# Search over biaxial strain in the (001) plane for a target mean nearest-neighbour distance in Ba2TiSnO6 (P4/mmm)

Our aim was to locate the biaxial strain in the (001) plane at which Ba2TiSnO6 (P4/mmm) has a mean nearest-neighbour distance of 2.180 Å, allowing a deviation of 0.001 Å, and we did this through a series of SCAN calculations in VASP 6.6.1. The set of settings we were able to run comprises 0, +0.8, +1.6 and +2.4 % and nothing else.

The search opened with a run at 0 %, which gave 2.173 Å. The value obtained so far was too low, and since stretching a crystal usually moves its atoms apart, the search moved to +1.6 %, which gave 2.185 Å.

A linear estimate from the latest two points places the target at roughly +0.93 %, and the run at the nearest setting, +0.8 %, returned 2.180 Å. The result matches the target of 2.180 Å within the tolerance, and with three runs made the search was finished.